The mean nearest-neighbour distance across crystals of space group P-6m2 and how to hit a target

The aim here is to find, among 9 crystals of space group P-6m2, one with a mean nearest-neighbour distance of 2.918 Å to within 0.010 Å. Each candidate is calculated in turn using rev-vdW-DF2 in Quantum ESPRESSO.

For guidance, the table below gives the known mean atomic mass of every candidate.

| candidate | mean atomic mass (u) |
|---|---|
| WBiF | 137 |
| TaWTe2Se2 | 130 |
| ScTaP2Cl2 | 60 |
| WTeS | 114 |
| CdPbTe2 | 144 |
| TiWMo2S8 | 57 |
| Al2B2SbN3 | 30 |
| MoSnTe2S2 | 89 |
| HfMoPb2S4 | 102 |

Earlier work on crystals of space group P-6m2 suggests a helpful rule for them: where the mean atomic mass is higher, the mean nearest-neighbour distance is mostly larger as well. This guides the choice.

Our first calculation, for MoSnTe2S2, yields 2.692 Å.

The last result is too low, which points to a crystal with a higher mean atomic mass. For TaWTe2Se2, with 130 u, we get 2.675 Å.

The outcome for TaWTe2Se2 runs against the rule of thumb, so the mean atomic mass cannot be all that matters. We proceed with the remaining candidates. With the result below the target, we try CdPbTe2, whose mean atomic mass of 144 u is higher. Its result is 2.916 Å.

That settles it: this is the crystal the search set out to find.